## Share of Si replaced by Ge and the shear modulus of Si (diamond)

At which share of Si replaced by Ge does the shear modulus of Si (diamond) come to 51.4 GPa, within 1.0 GPa? I used PET-OMat-S calculations in UPET to find out. I can only run the calculation at the following settings: 0, 25, 50, 75 and 100 %.

My first run was at 75 %, and the result is 48.3 GPa. That is too low, and one run does not show which way to go, so I made a second run at 25 %. It gives 57.6 GPa. Taking the last two runs and joining them by a straight line gives about 58 % for the target. Running 50 %, the closest available, gives 53.2 GPa. I stopped without a setting that matches. The target, 51.4 GPa, falls between the results at 50 % and 75 %, which are adjacent, and neither is close enough. The nearest result belongs to 50 % and is 53.2 GPa. Joining the two results by a straight line, I estimate that 51.4 GPa would be reached at about 59 %.

The runs described above are listed below in chronological order.

| share replaced (%) | shear modulus (GPa) |
|---|---|
| 75 | 48.3 |
| 25 | 57.6 |
| 50 | 53.2 |